The question addressed is which of 14 point defects in crystals that contain nitrogen has a maximum gap near the Fermi level of 0.94 eV, within 0.10 eV. The maximum gap near the Fermi level is calculated one candidate at a time with PBEsol in GPAW 26.7.0.

For each candidate, the change in volume per atom has been determined in earlier calculations. These values are collected in the table below.

| candidate | crystal structure | defect | change in volume (%) |
|---|---|---|---|
| Si3N4 | P6_3/m | 6.25% O | 0.683 |
| Si3Ge3N8 | P-6 | 4.17% O | 1.115 |
| AlN | wurtzite | 12.5% Zn | 1.637 |
| Mg2SiSnN4 | I-4 | In-doped, cell of 32 atoms | 3.802 |
| ZnSiN2 | P3m1 | 25% In, −0.75% biaxial strain in the (0001) plane | 2.709 |
| B3PN2 | Cm | S-doped, cell of 36 atoms | 3.460 |
| Si5GeN8 | Pm | B-doped, cell of 28 atoms | −2.525 |
| YInN2 | R-3m | S-doped, cell of 28 atoms | 3.819 |
| HfSi4GeN8 | F-43m | 12.5% O | 1.659 |
| Ge3N4 | I-43d | 8.33% Bi | 4.273 |
| KTiCuN2 | P-4m2 | 25% Sr | −1.716 |
| SiGe5N8 | F-43m | S-doped, cell of 28 atoms | 4.683 |
| NaSi2N3 | Cmc2_1 | 25% Cd | 1.441 |
| Al5InN6 | Cm | Pb-doped, cell of 24 atoms | 5.223 |

The selection is guided by a trend seen in earlier results for point defects in crystals that contain nitrogen: where the change in volume per atom is larger, the maximum gap near the Fermi level is mostly smaller.

A first calculation was made for Si3Ge3N8 with 4.17% O, giving 2.66 eV.

Since the result was too high, Ge3N4 with 8.33% Bi was chosen next for its larger change in volume per atom of 4.273 %. A value of 0.23 eV was obtained.

Drawing a straight line through the last two results gives a change in volume per atom of about 3.350 % for the target. Among those left, S-doped B3PN2 (3.460 %) is nearest, and it yielded 0.59 eV.

From a straight line through the last two points, the target is expected at a change in volume per atom of about 2.670 %. The run was made for ZnSiN2 with 25% In, whose change in volume per atom of 2.709 % is closest, giving 0.96 eV.

This is the crystal that was looked for, and no further candidates are examined. In total, four runs were required.